## ZnGaTlO4 (R3m): setting the band gap by biaxial strain in the (10-10) plane

Using VASP with PBEsol, runs for ZnGaTlO4 (R3m) at different values of biaxial strain in the (10-10) plane are made until the band gap comes within 0.01 eV of 0.27 eV. Runs can be done at 0, +0.75, +1.5 and +2.25 % only.

The search starts at 0 %, which gives 0.39 eV. With the starting run at the edge of the range and its value too high, all remaining candidates lie on one side. Result for +1.5 %: 0.31 eV.

Fitting a straight line to the last pair of runs points to about +2.25 %. At +2.25 %, the nearest setting on offer, the result is 0.27 eV. That is within tolerance, so the search stops here.